### Crystals that contain tungsten screened by formation energy

PBE calculations in CP2K 2026.2, done one candidate at a time, are used to find which of 12 crystals that contain tungsten has a formation energy within 0.03 eV/atom of -0.64 eV/atom. The mean nearest-neighbour distance of each candidate is known from earlier calculations and is listed in the table below.

```json
[
  {"candidate": "ZrWMo2N4 (P-3m1)", "mean nearest-neighbour distance (Å)": 2.186},
  {"candidate": "ZrWN2 (R-3m)", "mean nearest-neighbour distance (Å)": 2.205},
  {"candidate": "WO3 (P4/nmm)", "mean nearest-neighbour distance (Å)": 1.824},
  {"candidate": "WMoS6 (P4mm)", "mean nearest-neighbour distance (Å)": 2.219},
  {"candidate": "HfWCN (P3m1)", "mean nearest-neighbour distance (Å)": 2.214},
  {"candidate": "WSiGe (Cmcm)", "mean nearest-neighbour distance (Å)": 2.648},
  {"candidate": "OsWP4 (Cm)", "mean nearest-neighbour distance (Å)": 2.270},
  {"candidate": "NbWSi2Ge2 (Amm2)", "mean nearest-neighbour distance (Å)": 2.686},
  {"candidate": "CoWSi (Pnma)", "mean nearest-neighbour distance (Å)": 2.353},
  {"candidate": "W2SiC (R-3m)", "mean nearest-neighbour distance (Å)": 2.269},
  {"candidate": "ZrWSi2Ge2 (C2)", "mean nearest-neighbour distance (Å)": 2.598},
  {"candidate": "WS2 (Fd-3m)", "mean nearest-neighbour distance (Å)": 2.431}
]
```

Earlier results for crystals that contain tungsten show that those with a larger mean nearest-neighbour distance mostly have a higher formation energy, and we use this to guide the choice.

First, NbWSi2Ge2 is calculated, with a result of -0.18 eV/atom. Since the result is above the target, the next candidate should have a smaller mean nearest-neighbour distance. We choose WS2 (2.431 Å), which gives -0.48 eV/atom. A linear estimate from the last two results places the target near a mean nearest-neighbour distance of 2.295 Å. The nearest remaining candidate is OsWP4 (2.270 Å), which yields -0.25 eV/atom. OsWP4 does not follow the rule of thumb, since its result lies further from the target. So the mean nearest-neighbour distance is not all that counts, and the search continues. Because the last result is too high, the next choice is ZrWMo2N4, a crystal with a smaller mean nearest-neighbour distance (2.186 Å). It gives -0.62 eV/atom. After four runs, ZrWMo2N4 gives -0.62 eV/atom, which meets the target of -0.64 eV/atom.